This section determines the pressure that brings the band gap of Ga3As2P (P3m1) to 0.493 eV, to within 0.020 eV, using PBE+SOC as implemented in GPAW. The crystal structures were relaxed beforehand with a different method, PBE. Calculations are available only at the settings 0, 2, 4 and 6 GPa.

A first calculation at 0 GPa gives a value of 0.434 eV.
The result of the first run, made at an end of the range, is too low. Only settings on one side are left, and 2 GPa comes next, giving 0.539 eV.
No setting satisfies the tolerance in this case. The results for 0 GPa and 2 GPa, which are neighbours among the available settings, bracket the target of 0.493 eV without either coming close enough. The best of them is 2 GPa, with 0.539 eV. On a straight line between the two results, the target corresponds to about 1.1 GPa.